# Selecting from crystals of three elements by formation energy

Using Quantum ESPRESSO 7.5 with LDA, we screen 15 crystals of three elements one by one for a formation energy of -1.345 eV/atom within 0.070 eV/atom.

From earlier calculations, the candidates have the following volumes per atom:

```
candidate  structure  volume per atom (Å³)
Sc2NiPd      Heusler                15.807
TiMoN2        P4/mmm                 9.396
Sc3GaN4         Pmmm                10.500
YSc2N3        P4/mmm                11.999
Hf4C3N         Pm-3m                11.773
NiMo2B2         Immm                 9.900
ScInAu2      Heusler                18.048
AlGaO3           R-3                 8.905
TaVS5             Pm                19.356
Hf2AlRu3       P-3m1                15.041
Al2CuRh      Heusler                12.752
HgAl2Se4         I-4                24.392
Ba3ZnCd2       P-3m1                32.766
VCr2N3         P-6m2                 7.822
CaBe3O8          R-3                 7.465
```

For crystals of three elements, earlier results link a larger volume per atom mostly to a higher formation energy. This guides the selection.

1. The calculation begins with AlGaO3 and yields -2.808 eV/atom.
2. The result falls short of the target. Next is HgAl2Se4, with a larger volume per atom of 24.392 Å³, which yields -0.670 eV/atom.
3. The linear estimate is a volume per atom of about 19.503 Å³. TaVS5, whose volume per atom is 19.356 Å³, comes nearest and gives -0.671 eV/atom.
4. Since the value lies above the target, we turn to Al2CuRh, whose volume per atom is smaller at 12.752 Å³. It gives -0.640 eV/atom.
5. The step to Al2CuRh went the wrong way, showing that the volume per atom is not all that counts. We continue. To lower the result, the next candidate has a smaller volume per atom: TiMoN2 at 9.396 Å³, yielding -1.357 eV/atom.

The target is reached by TiMoN2, at -1.357 eV/atom.